This search concerns LiScCoH5 (P4/nmm). We want its maximum zone-centre phonon frequency without LO shift to come to 1781 cm⁻¹, within 4 cm⁻¹, by choosing the biaxial strain in the (001) plane. Each setting is calculated with PBE in GPAW. The calculations can be done only at -3, -1.5, 0, +1.5 and +3 %.

The first run is at 0 %. It gives 1816 cm⁻¹. The value is too high. To find the direction, we try +1.5 %. This gives 1799 cm⁻¹. Draw a straight line through the last two results. It meets the target near +3.1 %. The closest setting we can use is +3 %, which gives 1782 cm⁻¹. The tolerance is met. The search took three runs in total.